# Search over biaxial strain in the (010) plane for a target mean nearest-neighbour distance of AlGa2P3 (Cm)

To find out which biaxial strain in the (010) plane brought the mean nearest-neighbour distance of AlGa2P3 (Cm) to 2.349 Å (within 0.003 Å), I did a series of calculations in VASP 6.6.1 with PBEsol. The set of settings open to calculation was -1, 0, +1 and +2 %, and nothing else.

The first run, at 0 %, gave 2.355 Å.

Since stretching a crystal usually moves its atoms apart and the current value was too high, the next run went to -1 %. That run gave 2.342 Å.

I stopped once it was clear that no setting would work. -1 % and 0 % are neighbours, and their results enclosed 2.349 Å, but neither came within the tolerance. A straight line through the two results crosses the target at about -0.5 %. The closest actual result was 2.355 Å, for 0 %.